## The share of Te replaced by S at which Cd4Te3Se (Amm2) reaches a given longitudinal speed of sound

To find the share of Te replaced by S at which Cd4Te3Se (Amm2) has a longitudinal speed of sound of 3.777 km/s (within 0.060 km/s), calculations were run with Stillinger-Weber using LAMMPS. The settings covered by the runs are 0, 33.3, 66.7 and 100 %. No other settings can be checked with this data.

The search starts at 0 %, where the result is 3.566 km/s. The first run used a setting at one end of the available range, and its value came out too low. Only settings on one side of it remain, so the next run uses 33.3 %. It gives 3.806 km/s.

The result is within the tolerance, so the search stops here. If one interpolates between the runs, a value of exactly 3.777 km/s corresponds to about 29.3 %.